Candidates are calculated one after another until one has a mean nearest-neighbour distance of 1.933 Å, within 0.050 Å. The pool holds 15 crystals of two elements. The method is SevenNet-l3i5 in SevenNet 0.13.0.

Already known for all candidates is the mean atomic mass. It appears in the table.

| candidate | structure | mean atomic mass (u) |
|---|---|---|
| ZnPt | P4/mmm | 130.23 |
| MgIn3 | P4/mmm | 92.19 |
| Co3S4 | Fd-3m | 43.58 |
| FeCo | R-3m | 57.39 |
| HfO2 | P2_1/c | 70.16 |
| TiV | Cmmm | 49.40 |
| TaO2 | Pa-3 | 70.98 |
| MgIn3 | I4/mmm | 92.19 |
| TaO2 | rutile | 70.98 |
| Ta2O5 | Cmmm | 63.13 |
| ZrSi2 | Cmcm | 49.13 |
| TiB2 | P6/mmm | 23.16 |
| TaW6 | Fmmm | 183.43 |
| CdPd | CsCl type | 109.41 |
| LiH | rock salt | 3.97 |

For crystals of two elements, the mean atomic mass and the mean nearest-neighbour distance tend to rise together. A higher mean atomic mass usually means a larger mean nearest-neighbour distance. The search uses this pattern.

First, TaW6 is calculated. It gives 2.752 Å. The target is lower. Hence CdPd is tried, whose mean atomic mass is lower at 109.41 u. Its value is 2.844 Å. The result for CdPd moved away from the target. This runs against the rule of thumb. So the mean atomic mass is not all that counts. The search goes on. To lower the result, TiB2 is tried, with a lower mean atomic mass of 23.16 u. It gives 1.962 Å. This is the crystal sought. The search stops after three runs.